On locating a prescribed Young's modulus among crystals of space group P-62m

It is asked which of 9 crystals of space group P-62m has a Young's modulus of 122.0 GPa, within 10.0 GPa. The Young's modulus is calculated with PBE in the unnamed code for one candidate at a time. The table below lists the formation energy of the candidates, as obtained in earlier calculations.

| candidate | formation energy (eV/atom) |
|---|---|
| LaMgTl | −0.379 |
| Zr2HfTa3N6 | −1.349 |
| Ni6Sn2P | −0.280 |
| ZrHf2Ta3N6 | −1.335 |
| ZrTa2N3 | −1.242 |
| Ni6Sn2C | 0.051 |
| Zr12MnNiTe4 | −0.556 |
| LiMgP | −0.713 |
| Mg6Si2B | 0.039 |

The choice is guided by a trend seen in earlier results for crystals of space group P-62m: among them, a higher formation energy mostly goes with a lower Young's modulus. The search begins with ZrHf2Ta3N6, and its Young's modulus is found to be 427.7 GPa. A crystal with a higher formation energy is needed because the last value is too high. The choice falls on Ni6Sn2P (formation energy −0.280 eV/atom), which gives 118.5 GPa. Since this value lies within the tolerance, the crystal is identified as the one that was sought, two runs having been made in all.